# Au (bcc): finding the share of Au replaced by Pd that gives a target volume per atom

The aim was a volume per atom of 17.8 Å³ for Au (bcc), within 0.1 Å³, by varying the share of Au replaced by Pd. Calculations used PET-MAD-S 1.6 in UPET. Only 0, 25, 50, 75 and 100 % are available as settings for the runs.

At 100 %, the result is 15.1 Å³.
Since the first run used an extreme setting and came out too low, the search could only continue in one direction. 50 % was next and gave 16.5 Å³.
A straight line through the last two runs points to about 4 %. The run at 0 %, the nearest setting, gives 17.8 Å³.
This is within the tolerance, and the search ends.